Locating the strain along [1-100] under uniaxial stress at which ZrN (NiAs type) attains a given maximum zone-centre phonon frequency without LO shift

For ZrN (NiAs type), the question is which strain along [1-100] under uniaxial stress brings the maximum zone-centre phonon frequency without LO shift to 742.2 cm⁻¹, within 0.5 cm⁻¹. This is answered by calculations with SevenNet-l3i5 in SevenNet 0.13.0. Runs are limited to -3, -2, -1 and 0 %, and no intermediate settings are available.

A first calculation is made at 0 % and gives 735.8 cm⁻¹.

A value that is too low at the outermost setting leaves only one direction for the search. The next run therefore used -2 %, and the value obtained was 742.5 cm⁻¹.

The target value is thus reached within the tolerance, and the search ends at this point.